A search of point defects in crystals that contain phosphorus by change in volume per atom

I used PBEsol in the unnamed code to find which of 12 point defects in crystals that contain phosphorus reaches a change in volume per atom of 0.73 %. The tolerance was 0.09 %, and each run covered one candidate. I looked up the distance to the site's neighbours for each candidate in earlier calculations. The table below lists them.

```
candidate    crystal structure                      defect  mean distance to neighbours (Å)
InP                  rock salt  Cl-doped, cell of 32 atoms                             2.86
GaIn4P5                    R3m  Pb-doped, cell of 30 atoms                             2.67
Nb3AsP2                     C2  Te-doped, cell of 36 atoms                             2.66
AlInAsP                   Pmm2  Te-doped, cell of 32 atoms                             2.78
In5Sb2P3                  Imm2  As-doped, cell of 30 atoms                             2.64
ZnGeP2                   I-42d  Cu-doped, cell of 40 atoms                             2.25
BeCdGe2P4                  I-4  Hg-doped, cell of 40 atoms                             2.48
In4PN3                   P-43m  Si-doped, cell of 32 atoms                             2.45
Al3InAs3P                   Pm  Pb-doped, cell of 32 atoms                             2.74
In7As5P2                   R3m                    6.67% Ge                             2.60
Al4Ga4As5P3                 Pm  Ge-doped, cell of 32 atoms                             2.44
Ca3Zn2Cu2P4              P-3m1  Si-doped, cell of 33 atoms                             2.32
```

Earlier results tell us something about point defects in crystals that contain phosphorus. When the distance to the site's neighbours is larger, the change in volume per atom is mostly larger too. I relied on that. Te-doped AlInAsP came first. Its change in volume per atom is 2.24 %. The result is above the target. I moved to a crystal with a smaller distance to the site's neighbours, Hg-doped BeCdGe2P4 with 2.48 Å. It comes out at −0.04 %. The linear estimate from the last two results points to a distance to the site's neighbours near 2.58 Å. The closest remaining candidate is In7As5P2 with 6.67% Ge, with 2.60 Å. Its result is 0.11 %. This falls short. Pb-doped Al3InAs3P has a larger distance to the site's neighbours, 2.74 Å, so I tried it next. It gives 2.45 %. The last two results, on a straight line, reach the target at a distance to the site's neighbours near 2.64 Å. Among the candidates left, As-doped In5Sb2P3 is nearest with 2.64 Å. It comes out at 0.73 %. This is the one. The search among the crystals stops here.